The aim is to identify, among 12 crystals that contain selenium, one with an elastic constant C11 of 116.00 GPa within 4.00 GPa. The candidates are calculated one after the other with PBE+D3(BJ) in the unnamed code.

The volume per atom of each candidate is known from earlier calculations and is listed in the table below.

| candidate | volume per atom (Å³) |
|---|---|
| Ga2In2TeSe3 (P3m1) | 28.189 |
| Ni2TeSe (P4mm) | 18.049 |
| BiSbSeS2 (R3m) | 25.394 |
| HfTaSeS3 (P3m1) | 20.619 |
| ZrPtSe2S2 (P-3m1) | 20.988 |
| PtSnSe2S2 (P3m1) | 21.757 |
| WSnSeS3 (P3m1) | 20.156 |
| ZrHf2Se6 (P-3m1) | 24.302 |
| PtW3Se6S2 (P3m1) | 19.351 |
| GaInTeSe (P-6m2) | 29.758 |
| Re2TeSe2S (P3m1) | 19.553 |
| WMoSe4 (P-6m2) | 19.789 |

For crystals that contain selenium, a larger volume per atom has mostly been found to go with a lower elastic constant C11 in earlier results, and the choice of the next candidate is guided accordingly.

The search begins with PtW3Se6S2, and its elastic constant C11 is found to be 167.02 GPa. This result is too high, so a crystal with a larger volume per atom is taken next: ZrHf2Se6, with a volume per atom of 24.302 Å³. It gives 116.10 GPa. This crystal is therefore the one that was sought, and the search ends.